A search among crystals that contain bromine for a given maximum zone-centre phonon frequency without LO shift

It is asked which of 9 crystals that contain bromine has a maximum zone-centre phonon frequency without LO shift of 351.5 cm⁻¹, within 6.0 cm⁻¹. The maximum zone-centre phonon frequency without LO shift is calculated with rev-vdW-DF2 in VASP 6.6.1 for one candidate at a time. From earlier calculations, the mean nearest-neighbour distance is known for each of the candidates. The table below gives these values.

| candidate | structure | mean nearest-neighbour distance (Å) |
|---|---|---|
| GePBr | P6_3mc | 2.547 |
| HgBr | I4/mmm | 2.619 |
| CrSBr | Pmmn | 2.422 |
| GaSBr | Pmmn | 2.460 |
| SnPbBr6 | P312 | 2.707 |
| MnBr2 | CdI2 type | 2.683 |
| BiBrO | P4/nmm | 2.625 |
| MnBr2 | rutile | 2.647 |
| Cr2Br3Cl3 | R3 | 2.408 |

Among crystals that contain bromine, earlier results indicate that the maximum zone-centre phonon frequency without LO shift is mostly lower where the mean nearest-neighbour distance is larger. The candidates are selected with this in mind.

1. The first candidate is MnBr2 (CdI2 type), for which a maximum zone-centre phonon frequency without LO shift of 206.5 cm⁻¹ is obtained.
2. This result is too low, so a crystal with a smaller mean nearest-neighbour distance is taken next: GePBr, with a mean nearest-neighbour distance of 2.547 Å. It gives 336.9 cm⁻¹.
3. The value is too low. The next candidate is therefore GaSBr, whose mean nearest-neighbour distance is smaller, at 2.460 Å, and for which 324.4 cm⁻¹ is obtained.
4. For GaSBr, the result departs from the target instead of approaching it. The mean nearest-neighbour distance therefore cannot be the sole guide, and the search goes on. To raise the result, a crystal with a smaller mean nearest-neighbour distance is required, and CrSBr, with 2.422 Å, is selected. It gives 353.1 cm⁻¹.

This crystal meets the target of 351.5 cm⁻¹ within the tolerance and is thus the one that was sought. The search required four runs.